The question is this. At which biaxial strain in the (001) plane does the band gap of HfSi2SnO8 (Imm2) reach 3.772 eV, within 0.007 eV? We answer it with calculations using r2SCAN in VASP 6.6.1. Not every setting can be computed. The runs are limited to -0.8, 0, +0.8 and +1.6 %.

The first run, at +1.6 %, gives 3.641 eV.

The opening run, at one extreme of the settings, fell short of the target. Because of this, only settings on one side are left. We try 0 % next and obtain 3.728 eV.

Drawing a straight line through the last two results, we expect the target near -0.81 %. We run at -0.8 %, the closest setting available, and obtain 3.774 eV.

This meets the target of 3.772 eV within the tolerance. The search took three runs.